We ask at which pressure the lattice parameter c of Si2Ge (Imm2) reaches 5.5004 Å, within 0.0020 Å, and answer this with PBEsol calculations in GPAW 26.7.0. Runs are available at 0, 0.5, 1 and 2 GPa and at no other settings.

At 0 GPa, the starting point, the result is 5.5105 Å. The value so far is too high. Since pressure usually shortens the lattice parameters, the next run moved to 1 GPa, which gave 5.4896 Å.

A straight line through the last two runs reaches the target at about 0.48 GPa. The nearest available setting is 0.5 GPa, which gives 5.5000 Å. This meets the target of 5.5004 Å within the tolerance, which concludes the search.